# Screening of films that contain nickel for a target maximum atomic spin moment

The search concerned 11 films that contain nickel. A maximum atomic spin moment of 0.73 μB, with a tolerance of 0.10 μB, was to be found, and the candidates were calculated one at a time at the PBEsol level with SIESTA. Structural relaxation had been performed with PBE before the calculations reported here. For each candidate, the density of states near the Fermi level was determined in earlier calculations. These values are listed in the following table.

| candidate | crystal structure | film | DOS within 0.2 eV of the Fermi level (states/eV per atom) |
|---|---|---|---|
| Mn4Al6Co5Ni5(110) | – | 10 Å, Mn at the surface | 0.7 |
| Fe3Co2Ni(11-20) | P-3m1 | 8.0 Å | 0.9 |
| Fe2CoNi(110) | Pmmm | 4.1 Å | 1.0 |
| Fe3Ni2(0001) | – | 8 Å, Fe at the surface | 1.4 |
| FeNi3Pt2(110) | – | 12 Å, Fe at the surface | 1.3 |
| Ni3CuPt2(110) | – | 12 Å, Cu at the surface | 1.5 |
| MnInNi2(110) | Heusler | 8.6 Å | 0.7 |
| Ni3Pt(100) | C2/m | 8.5 Å | 1.7 |
| VNi2(010) | Immm | 5.3 Å | 1.5 |
| Ni3Pt2(100) | C2/m | 7.5 Å | 1.7 |
| CoNiRu(11-20) | P3m1 | 5.2 Å | 1.7 |

For films that contain nickel, it was found earlier that the maximum atomic spin moment is mostly smaller where the density of states near the Fermi level is higher. This trend is used in selecting candidates. FeNi3Pt2(110) was calculated first, yielding a maximum atomic spin moment of 3.17 μB. The value exceeds the target. Accordingly, Ni3Pt(100), whose density of states near the Fermi level is higher at 1.7 states/eV per atom, was calculated next and yielded 0.76 μB. The target of 0.73 μB is thus met within the tolerance, and the search is concluded after two runs.